The 8 crystals that contain selenium are searched for a band gap of 0.502 eV, within 0.030 eV, by calculating one candidate at a time with PBEsol in Elk 10.4.9. Geometries come from a prior relaxation with rev-vdW-DF2.

The candidates, with their known mean atomic mass:

\begin{tabular}{lr}
\hline
candidate & mean atomic mass (u) \\
\hline
TaMoSe4 (P-6m2) & 99 \\
NbMoSe4 (P-6m2) & 84 \\
ZrSeS (P3m1) & 67 \\
WMoSe4 (P-6m2) & 99 \\
TiSeS (P3m1) & 53 \\
HfSeS (P3m1) & 97 \\
MgSnSe2 (P4mm) & 75 \\
MoTeSe (Pm) & 101 \\
\hline
\end{tabular}

Earlier results for crystals that contain selenium show that a higher mean atomic mass mostly goes with a larger band gap. This guides the choice among the candidates. First candidate: TiSeS, giving 0.000 eV. To bring the value up, NbMoSe4 with a higher mean atomic mass (84 u) is calculated next: 0.000 eV. The result is too low, so MoTeSe follows, with a higher mean atomic mass of 101 u. It yields 0.633 eV. A straight line through the last two points calls for a mean atomic mass of about 97 u. HfSeS, whose mean atomic mass is 97 u, comes nearest and gives 0.505 eV. The result is within the tolerance, and this crystal is the one sought.